In this example, the question is which of 10 crystals of space group P3m1 has a Fermi velocity of 3.776 ×10⁵ m/s, within 0.200 ×10⁵ m/s. We calculate the Fermi velocity for one candidate at a time, using AM05 in SIESTA. To guide the choice, the table below gives the known mean atomic mass for every candidate.

```
candidate,mean atomic mass (u)
Ni2AgRh,82.0
GaBSbAs,69.3
Cu2NCl,44.1
TiNbCN,41.7
MgSiAs2,50.6
TiNbC,50.9
TaWN,126.3
TaNbN,96.0
MgGeP2,39.7
CuSbSe2,85.8
```

Since earlier results for crystals of space group P3m1 show that a higher mean atomic mass mostly comes with a higher Fermi velocity, the mean atomic mass gives us a hint about where to look. We begin with Cu2NCl. Its calculated Fermi velocity is 2.169 ×10⁵ m/s. Because the result is too low, we choose GaBSbAs, whose mean atomic mass of 69.3 u is higher. Its result is 8.184 ×10⁵ m/s. A straight line through the last two results puts the target at a mean atomic mass of about 50.8 u. Among the crystals left, TiNbC comes nearest (50.9 u), and it gives 2.641 ×10⁵ m/s. After three runs, it is time to take stock. The rule behind the search, together with the results we have, places the wanted mean atomic mass between 50.9 u and 69.3 u. No candidate that is still untried lies in that range. Of everything computed, TiNbC came nearest, at 2.641 ×10⁵ m/s.